## Finding the biaxial strain in the (001) plane that gives HfSi3Ge2N8 (C2) a chosen volume per atom

The aim here is a volume per atom of 10.87 Å³ for HfSi3Ge2N8 (C2), to within 0.03 Å³, by adjusting the biaxial strain in the (001) plane. Each trial is a calculation with MACE-MPA-0 in MACE. It helps to keep in mind that the calculations cover just -3, -2, -1 and 0 %, and nothing beyond these settings.

Starting at 0 %, the calculation returns 11.21 Å³. With the current result too high, physics offers a clear hint: stretching a crystal usually gives it more volume. Following that hint, the search moves to −1 %, which gives 11.05 Å³.

A straight line through the last two runs reaches the target at about −2.1 %. The nearest available setting is −2 %, which gives 10.88 Å³. The target of 10.87 Å³ has now been reached closely enough, and the search finishes after three runs.